We looked for the biaxial strain in the (0001) plane at which the volume per atom of Sr5Al9 (R-3m) comes to 25.39 Å³, give or take 0.08 Å³. All runs were done with PBE in VASP. The available runs cover -2, -1, 0, +1 and +2 %, and nothing in between or beyond.

We start at −2 %, which gives 24.58 Å³.

So far the result is too low. We know that stretching a crystal usually gives it more volume, so the search moves to −1 %. That run gives 24.95 Å³.

From the last two runs, a linear estimate gives roughly +0.2 %. The next run is at 0 %, the nearest available, and gives 25.34 Å³.

With 25.34 Å³ at 0 %, the target of 25.39 Å³ is met after three runs.